We search for the biaxial strain in the (10-10) plane that brings the band gap of BaTiSi3O9 (P-6c2) to 3.745 eV, allowing 0.005 eV, using r2SCAN in VASP. Runs are possible only at -1, -0.5, 0, +0.5 and +1 %, so the answer is limited to these settings.

A first run at 0 % yields 3.711 eV. The first value is too low, and one point gives no direction. The run at +0.5 % returns 3.684 eV. A linear estimate from the last two runs puts the target near −0.63 %. We run at −0.5 %, the closest available setting, and obtain 3.728 eV. The straight line through the last two results meets the target at roughly −0.89 %. Running at the nearest setting, −1 %, gives 3.744 eV. The result is close enough to 3.745 eV, and no further runs are needed.